The aim here is to find the pressure that gives KLiNb2O6 (R32) a mean nearest-neighbour distance of 2.033 Å, within 0.003 Å. I ran the calculations with PBE in SIESTA. The settings are limited to 0, 3, 6 and 12 GPa, so any run has to use one of them.

The search began at 3 GPa, with a result of 2.073 Å.

At this point the result was too high. It is known that pressure usually brings the atoms closer together, and that told me which side to search on. The next setting was 6 GPa, with a result of 2.058 Å.

Following a straight line through the last two runs leads to about 11.0 GPa. The nearest available setting, 12 GPa, gave 2.032 Å.

Since this lies within the tolerance, no further runs were needed. The search took three runs in total.